We have 13 crystals that contain zinc and want one whose density is 9.5 g/cm³, give or take 0.4 g/cm³. We calculate the density for one candidate after another with PW91 in VASP 6.6.1.

The table gives the mean atomic mass of each candidate, which we know from the start:

```
candidate           mean atomic mass (u)
CdZnS2 (P-4m2)                     60.48
ZnPt3 (Cu3Au type)                162.66
Ti4ZnAu (C2/m)                     75.64
YZnAu (I4mm)                      117.09
ZnCdO2 (P-4m2)                     52.45
ZnPtF6 (R-3)                       46.81
ZnGeN2 (Pmn2_1)                    41.51
ZnGeN2 (P3m1)                      41.51
ZnFeO2 (P4/mmm)                    38.31
Zn2SnO4 (spinel)                   44.78
ZnO (wurtzite)                     40.69
ZnPt (P4/mmm)                     130.23
Li3Zn (Fm-3m)                      21.55
```

If we look at earlier results for crystals that contain zinc, a higher mean atomic mass mostly comes with a higher density. We choose the next candidate with that in mind. Our first calculation, for ZnPt, gives a density of 14.7 g/cm³. Too high. We move to a lower mean atomic mass and take Ti4ZnAu, whose mean atomic mass is 75.64 u. It gives 7.5 g/cm³. Since we're below the target, we try YZnAu, with its higher mean atomic mass of 117.09 u. It gives 9.3 g/cm³. That matches what we want, so this crystal is our answer.